On the strain along [11-20] under uniaxial stress required for a given volume per atom of GaSb (wurtzite)

The question considered here is which strain along [11-20] under uniaxial stress gives GaSb (wurtzite) a volume per atom of 29.56 Å³, to within 0.04 Å³. It is answered with SevenNet-l3i5 calculations carried out in SevenNet. The set of settings at which calculations were possible is limited to -2.4, -1.2, 0, +1.2 and +2.4 %.

The first calculation, at 0 %, gives 29.78 Å³. The value obtained so far is too high. Since stretching a crystal usually gives it more volume, the next run uses -2.4 %, which gives 29.40 Å³. A linear estimate from the last two runs places the target near -1.4 %. The closest setting that can be used is -1.2 %, and there the value is 29.58 Å³. This lies within the tolerance around the target of 29.56 Å³, and the search ends after three runs.

The following table gathers the runs described in this section, listed in the order in which they were performed.

| strain (%) | volume per atom (Å³) |
|---|---|
| 0 | 29.78 |
| -2.4 | 29.40 |
| -1.2 | 29.58 |